Determination of the share of P replaced by Bi at which BaNaP (P-62m) attains a given volume per atom

At what share of P replaced by Bi does the volume per atom of BaNaP (P-62m) come to 36.06 Å³? A result within 0.40 Å³ is accepted, and each run is made with PBEsol in the unnamed code. Calculations can be carried out at the following settings only: 0, 33.3, 66.7 and 100 %.

The first run, at 0 %, gives 27.48 Å³. At the first setting, which lies at one end of those available, the value is too low. It follows that the next candidate is 33.3 %. This run gives 30.28 Å³. Since the last step did not go far enough, 66.7 % is tried next, in the same direction. The result is 32.73 Å³. A further step in the same direction is needed. At 100 %, the calculation gives 35.84 Å³. Since this lies within the tolerance, no further run is needed.